Na2Li2SeO (R3m): pressure required for a given density

For Na2Li2SeO (R3m), the pressure giving a density of 2.947 g/cm³, to within 0.030 g/cm³, was sought through a series of calculations with PBEsol in VASP 6.6.1. The runs were restricted to the following settings: 0, 3, 6 and 12 GPa.

Starting at 0 GPa, the calculation returned 2.592 g/cm³.

The result up to this point was too low. Because pressure raises the density, the setting was changed to 6 GPa. This gave 2.943 g/cm³.

This met the tolerance, and the search stopped after two runs.